Locating a target density among crystals of space group P4/mmm that contain oxygen

We want to find, among 13 crystals of space group P4/mmm that contain oxygen, one whose density is 6.808 g/cm³ to within 0.080 g/cm³. Each candidate is calculated in turn with SevenNet-l3i5 in SevenNet.

The mean atomic mass of each candidate is already known and is listed below.

| candidate | mean atomic mass (u) |
|---|---|
| Sr3Ti2PbO9 | 47.32 |
| SrCaRu2O6 | 42.58 |
| BaCaRu2O6 | 47.55 |
| Sr2NbAsO6 | 43.91 |
| ReMoO6 | 47.27 |
| Sr2Co2O5 | 41.46 |
| BaSrRh2O6 | 52.68 |
| KLaTi2O6 | 36.97 |
| Ba3HfSn2O9 | 64.79 |
| BaTiAl2O6 | 33.52 |
| TiZn2SiO6 | 30.27 |
| SrZr3Pb2O9 | 61.31 |
| Sm2TiAlO6 | 47.16 |

The choice is guided by a trend seen in earlier results for crystals of space group P4/mmm that contain oxygen: a higher mean atomic mass mostly comes with a higher density. We begin with Ba3HfSn2O9, which gives 7.301 g/cm³. Since the result is too high, we move to SrZr3Pb2O9, whose mean atomic mass of 61.31 u is lower. Its result is 6.842 g/cm³. The result agrees with 6.808 g/cm³ within the tolerance, so this is the crystal that was sought.